Which of 10 films that contain arsenic had an ionisation energy of 5.286 eV, within 0.030 eV? We calculated one candidate after another with PBEsol in VASP 6.6.1. From earlier calculations, the candidates had the following values of mean nearest-neighbour distance:

\begin{tabular}{lrrr}
\hline
candidate & crystal structure & film & mean nearest-neighbour distance (Å) \\
\hline
InAs(110) & – & 11 Å, As at the surface & 2.63 \\
Al4GaAs2P3(11-20) & R3m & 7.9 Å & 2.37 \\
GaInAs2(11-20) & P3m1 & 4.1 Å & 2.45 \\
In5As2P3(100) & I-4m2 & 8.4 Å & 2.55 \\
NaSrAs(10-10) & P-62m & 13.5 Å & 2.99 \\
Ga3Sb2As(10-10) & – & 11 Å, As at the surface & 2.54 \\
CdAs2O6(11-20) & P-31m & 4.9 Å & 1.80 \\
In3As2P(010) & Imm2 & 6.4 Å & 2.59 \\
Al3SbAs2(100) & Imm2 & 8.3 Å & 2.48 \\
Sb3As2(11-20) & – & 11 Å, As at the surface & 2.62 \\
\hline
\end{tabular}

In earlier results for films that contain arsenic, the ionisation energy was mostly lower when the mean nearest-neighbour distance was larger. The candidates were chosen with this in mind.

First, In5As2P3(100) was calculated and gave 5.067 eV.

Too low: the next choice was Al3SbAs2(100), whose mean nearest-neighbour distance was smaller at 2.48 Å. The result was 5.216 eV.

This was too low, so the next candidate had a smaller mean nearest-neighbour distance: GaInAs2(11-20), at 2.45 Å. It gave 5.430 eV.

The search ended without a match. Going by the results so far and the rule that guided the search, the wanted crystal should have had a mean nearest-neighbour distance between 2.45 Å and 2.48 Å, but none of the untried candidates fell in that range. The closest result was that of Al3SbAs2(100), at 5.216 eV.